Using WC in SIESTA 5.4.2, we will calculate the longitudinal speed of sound of 10 crystals of space group I-42d one by one until we find one at 3.7 km/s, allowing a deviation of 0.1 km/s. Since the volume per atom of each candidate was calculated earlier, we can list it right away:

\begin{tabular}{lr}
\hline
candidate & volume per atom (Å³) \\
\hline
InAgS2 & 24.2 \\
ZnGeAs2 & 22.8 \\
MgSnAs2 & 28.1 \\
AlAgTe2 & 30.1 \\
AlInAs2 & 25.6 \\
MgSiAs2 & 23.8 \\
MgGeAs2 & 25.3 \\
GaAgTe2 & 30.2 \\
InAlSb2 & 32.0 \\
GaCuSe2 & 22.2 \\
\hline
\end{tabular}

For crystals of space group I-42d, earlier results show a common pattern: when the volume per atom is larger, the longitudinal speed of sound is mostly lower. Let's use that to pick candidates.

To start, we calculate MgGeAs2 and obtain 4.6 km/s. Because the result is too high, we choose GaAgTe2, whose volume per atom of 30.2 Å³ is larger. Its result is 3.5 km/s. From the last two results, a linear estimate points to a volume per atom of roughly 29.3 Å³. We try AlAgTe2, whose volume per atom of 30.1 Å³ is nearest, and obtain 3.7 km/s. That value is close enough to the target of 3.7 km/s, and this crystal is the one the search was after. It took three runs.